Among 12 crystals that contain carbon, we look for an elastic constant C44 of 45.5 GPa. A deviation of up to 5.0 GPa is accepted. Candidates are calculated one by one with SevenNet-l3i5, using SevenNet. Here is the formation energy for each candidate, taken from earlier calculations.

```
candidate  structure  formation energy (eV/atom)
Zr2HfCN2        I4mm                     -1.5010
NbMo3CN3        P3m1                     -0.4436
LaCo2C2       I4/mmm                     -0.2217
TaMoC2         P-6m2                     -0.1365
Zn2Ge2C3         R3m                      0.6821
MgInHC        P4/mmm                      0.5253
Ta2NbVC4       P-6m2                     -0.1571
Zr3Si5C8        P3m1                      0.0183
Hf4VC5          R-3m                     -0.8536
Nb5MoC3N3       P3m1                     -0.6233
Ga4C            R-3m                      0.2004
V2SnC       P6_3/mmc                     -0.3769
```

In crystals that contain carbon, formation energy and elastic constant C44 mostly move in opposite directions: a higher formation energy goes with a lower elastic constant C44. Earlier results show this, and we use it here.

For NbMo3CN3, the first candidate, the elastic constant C44 is 89.9 GPa.

Too high. We move to a higher formation energy and pick Zr3Si5C8, whose formation energy is 0.0183 eV/atom. This gives 0.5 GPa.

From a straight line through the two most recent points, a formation energy of about -0.2142 eV/atom is expected to meet the target. Among those left, LaCo2C2 (-0.2217 eV/atom) is nearest, and its result is 15.6 GPa.

This is too low. So the next crystal should have a lower formation energy. We take V2SnC, with formation energy -0.3769 eV/atom. It gives 44.6 GPa.

This crystal meets the target of 45.5 GPa. The search ends after four runs.